The question addressed was which of 14 crystals that contain indium attains a band gap of 2.53 eV, within 0.20 eV. The band gap was calculated successively for single candidates, using G0W0@PBE with VASP. Structural relaxation had been performed with PBEsol before the calculations reported here. Known values of the mean atomic mass for the candidates are listed as follows.

| candidate | structure | mean atomic mass (u) |
|---|---|---|
| Rb2LiInCl6 | Fm-3m | 50.54 |
| AlInB2O6 | R-3 | 25.94 |
| Al2InSb2As | I-4m2 | 81.20 |
| Al3InAs4 | P-43m | 61.93 |
| AlIn2AsP2 | Imm2 | 65.58 |
| Sc2GaInN4 | Pmm2 | 41.31 |
| YGaInN3 | Cm | 52.58 |
| InTlS2 | P6_3/mmc | 95.83 |
| ScInO3 | R3c | 41.55 |
| GaIn3P4 | Pmm2 | 67.26 |
| Ga2InBN4 | Cm | 40.14 |
| InAlN2 | P4/mmm | 42.45 |
| Sc3InN4 | Pmmm | 38.21 |
| SrLaInO4 | I4mm | 57.91 |

Earlier results for crystals that contain indium show that those with a higher mean atomic mass mostly have a smaller band gap. This is used to guide the choice of candidates. A first calculation for Rb2LiInCl6 gave 5.47 eV. Since the last result was too high, a candidate with a higher mean atomic mass was taken. For InTlS2 (95.83 u), 0.58 eV was obtained. Drawing a straight line through the previous two results pointed to a mean atomic mass of about 77.77 u. Among those left, Al2InSb2As (81.20 u) was closest. Its result was 1.02 eV. The value falls short of the target. Accordingly, AlIn2AsP2, whose mean atomic mass is lower at 65.58 u, was calculated next and yielded 1.75 eV. A linear estimate from the last two results indicated a mean atomic mass of about 48.89 u. The nearest remaining candidate, YGaInN3 (52.58 u), yielded 2.59 eV. This crystal meets the tolerance and is recorded as the result of the search, which required five runs.